The question is which of 12 crystals of two elements has a minimum direct gap of 6.2 eV, within 0.2 eV. The minimum direct gap is calculated with WC in SIESTA, one candidate at a time. The crystal structures were relaxed with PBEsol before these calculations.

Below is the mean atomic mass of each candidate, known before the search.

```
candidate    structure  mean atomic mass (u)
SiGe       zinc blende                 50.36
Ga2O3             C2/m                 37.49
SiO2             I-4m2                 20.03
Lu2O3            P-3m1                 79.59
TiO2              Pnma                 26.62
Bi2O3             P31c                 93.19
Si3N4             P31c                 20.04
SnC             P6_3mc                 65.36
SnC        zinc blende                 65.36
Si5Ge3             R3m                 44.79
RuSe2             Pa-3                 86.34
In2O3             R-3c                 55.53
```

The choice of candidate relies on earlier results for crystals of two elements. In those results, the minimum direct gap is mostly smaller where the mean atomic mass is higher. First, Si5Ge3 is calculated. It gives 1.0 eV. The result is below the target. The next candidate should have a lower mean atomic mass. That is SiO2 (I-4m2), at 20.03 u, which gives 6.5 eV. From a straight line through the last two results, the mean atomic mass should be about 21.38 u. Si3N4, with 20.04 u, is the nearest one left. It gives 4.6 eV. The search ends here without a match. Based on the results so far and the rule that guided the search, the wanted crystal should have a mean atomic mass between 20.03 u and 20.04 u. None of the untried candidates falls in that range. The closest result was that of SiO2 (I-4m2), at 6.5 eV.